**Locating a prescribed band gap within a set of crystals that contain barium**

The search covers 11 crystals that contain barium. The target is a band gap of 3.318 eV with a tolerance of 0.200 eV, and each candidate is calculated singly with WC in ABINIT. The crystal structures were relaxed beforehand with r2SCAN.

The mean atomic mass is already known for every candidate. The table below lists it.

```
candidate         structure  mean atomic mass (u)
BaTiS3     cubic perovskite                 56.28
BaTiSe3    cubic perovskite                 84.42
BaSrNb2O6            P4/mmm                 50.68
BaSO4                  Cmcm                 38.90
BaAlBO3F2             P-62c                 32.64
BaTiO3     cubic perovskite                 46.64
BaPbO3     cubic perovskite                 78.51
Ba2MgWO6              Fm-3m                 57.88
BaSrTi2O6            P4/mmm                 41.67
BaTiO3                  R3m                 46.64
Ba3MgO                Pm-3m                 90.46
```

For crystals that contain barium, the band gap has mostly decreased as the mean atomic mass increased in earlier results. The choice of the next candidate follows this pattern.

First, BaTiO3 (cubic perovskite) is examined. Its band gap is 1.768 eV.

The value falls short of the target, so the search moves to a lower mean atomic mass. The next candidate, BaAlBO3F2, has 32.64 u. It yields 6.292 eV.

A straight line through the last two results puts the target at a mean atomic mass of about 41.84 u. Of the remaining candidates, BaSrTi2O6 comes nearest, with 41.67 u. It gives 1.799 eV.

Fitting a straight line through the last two results points to a mean atomic mass of about 38.62 u. BaSO4 is the closest candidate left, at 38.90 u, and gives 5.804 eV.

The search ends without a match. The results so far and the rule that guided the search put the mean atomic mass of the wanted crystal between 38.90 u and 41.67 u. None of the untried candidates falls in that range. The closest result was that of BaSrTi2O6, at 1.799 eV.